At what biaxial strain in its plane does the mean nearest-neighbour distance of SnBiSbTe4 (single layer) reach 3.083 Å, within 0.003 Å? This is determined by calculations with PBE in GPAW. Only the settings -3, -1.5, 0, +1.5 and +3 % are available for runs.

The search begins at +3 %, with a result of 3.129 Å. As stretching a crystal usually moves its atoms apart, and the present result is too high, the setting +1.5 % lies on the appropriate side. Its run gives 3.113 Å. By a linear estimate from the last two runs, the target lies near −1.3 %. The closest available setting, −1.5 %, gives 3.082 Å. Since this is within the tolerance, the search is closed, having taken three runs in total.